### Finding the biaxial strain in its plane that gives WMoSe2S2 (single layer) the right maximum zone-centre phonon frequency without LO shift

The question is which biaxial strain in its plane gives WMoSe2S2 (single layer) a maximum zone-centre phonon frequency without LO shift of 401 cm⁻¹, within a tolerance of 1 cm⁻¹. Each step is a calculation with PBEsol, carried out in the unnamed plane-wave code. Runs are available at 0, +0.75, +1.5 and +2.25 % and at no other settings.

The search begins at 0 %, where the result is 411 cm⁻¹. The search began at the edge of the range, where the result turned out too high. That narrowed the options to settings on one side only, and the following run, with +0.75 %, gives 407 cm⁻¹.

The direction was right and the distance too short. Going on to +1.5 % gives 404 cm⁻¹. A straight line through the last two runs reaches the target at about +2.25 %. The nearest available setting is +2.25 %, which gives 401 cm⁻¹. This is within the tolerance of the target value, so no further runs are needed.